### Finding the pressure that gives GaNi3Ag3Bi (Pmm2) a chosen lattice parameter a

At which pressure does the lattice parameter a of GaNi3Ag3Bi (Pmm2) come to 3.9336 Å, within 0.0070 Å? The following runs with PBEsol in Quantum ESPRESSO settle this. In this workflow the setting can take the values 0, 2.5, 5 and 10 GPa and nothing in between.

The first run, at 0 GPa, gives 3.9121 Å.

The first run used the setting at one end of the available range, and its result was too low. That leaves only the settings on one side, so the workflow moves on to 2.5 GPa, which gives 3.9300 Å.

Since this is close enough to 3.9336 Å, within the tolerance, no further runs are needed. The search took two runs in total.